# Which of the crystals of four elements meets a target volume per atom

Target: a volume per atom of 14.4 Å³, within 0.6 Å³. Candidates: 11 crystals of four elements. Method: PBEsol in Quantum ESPRESSO, one calculation per candidate.

The mean atomic mass of each candidate is already known and is listed below.

```
candidate    structure  mean atomic mass (u)
Ga2In5SbAs6        R3m                    92
Zn2InPN4           I-4                    42
AlInCu2Se4         I-4                    73
TiAlWSn3            Cc                   102
TaCu3Se3S          R3m                    80
MnCdGeO4          Imma                    43
SnPbTeSe          Pmm2                   133
Y2Co2S3O3        P-4m2                    44
La4NiCuO8         Cmmm                    58
Al2InAsP2         P3m1                    51
HfSi4GeN8           Pm                    34
```

For crystals of four elements, earlier data suggest the mean atomic mass and the volume per atom mostly rise together: a higher mean atomic mass usually means a larger volume per atom. This steers the search.

1. First up is MnCdGeO4, which gives 11.9 Å³.
2. That is too low, so a crystal with a higher mean atomic mass is next: La4NiCuO8, whose mean atomic mass is 58 u. It gives 14.0 Å³.

That is a match, which ends the search after two runs.